**Crystals of space group Cmm2 that contain nitrogen with a chosen mean nearest-neighbour distance**

This entry searches 8 crystals of space group Cmm2 that contain nitrogen for one with a mean nearest-neighbour distance of 2.07 Å, within 0.03 Å. Each candidate is calculated in turn with PET-MAD-S 1.6+D3(BJ) in UPET 0.3.1.

Below is the mean atomic mass of each candidate, known beforehand.

| candidate | mean atomic mass (u) |
|---|---|
| Sc5Al2InN8 | 31.60 |
| Sc5In3N8 | 42.58 |
| Y3Al5N8 | 32.11 |
| InB7N8 | 18.91 |
| Y3In5N8 | 59.55 |
| Sc5Al3N8 | 26.11 |
| Y3Sc5N8 | 37.72 |
| AlB7N8 | 13.42 |

Earlier results for crystals of space group Cmm2 that contain nitrogen show that those with a higher mean atomic mass mostly have a larger mean nearest-neighbour distance, which helps guide the choice.

A first calculation for Y3Sc5N8 yields a mean nearest-neighbour distance of 2.26 Å. Since the result is above the target, a crystal with a lower mean atomic mass comes next. Sc5Al2InN8, at 31.60 u, gives 2.15 Å. A linear estimate from the last two results points to a mean atomic mass of about 27.15 u. Sc5Al3N8, at 26.11 u, is the nearest of those left, and its result is 2.10 Å. That matches 2.07 Å within the tolerance, so this crystal is the one sought, found after three runs.